This section determines the strain along [11-20] under uniaxial stress at which the minimum direct gap of ZnS (R3m) reaches 3.80 eV, within 0.01 eV. The answer is obtained from mBJ calculations in VASP 6.6.1. Geometries were taken from a prior relaxation with PBEsol. The available runs are restricted to the settings -3.6, -2.4, -1.2 and 0 %.

The first run, at 0 %, gives 3.83 eV. Because the initial run was made at the extreme setting and its value was too high, the search could continue in one direction only. At −1.2 % the value is 3.80 eV. With this result the target of 3.80 eV is met within the tolerance, and the search ends.